## Formation energy of CuPd2Sn (Pmmm) as a function of share of Pd replaced by Ni

This experiment determines, with r2SCAN in the unnamed code, the share of Pd replaced by Ni at which CuPd2Sn (Pmmm) has a formation energy within 0.01 eV/atom of -0.07 eV/atom. Only the settings 0, 25, 62.5, 87.5 and 100 % are available for the calculations.

Run 1, at 100 %, gives -0.05 eV/atom.

The first run used an end setting of the range and its result was too high, so only settings on one side remain. The next is 62.5 %, which gives -0.13 eV/atom.

On a linear estimate the target lies at about 91 %. Of the settings available, 87.5 % is nearest. It gives -0.07 eV/atom.

This meets the target of -0.07 eV/atom within the tolerance, and the search stops here.

The runs described above are listed below in the order in which they were carried out.

| share replaced (%) | formation energy (eV/atom) |
|---|---|
| 100 | -0.05 |
| 62.5 | -0.13 |
| 87.5 | -0.07 |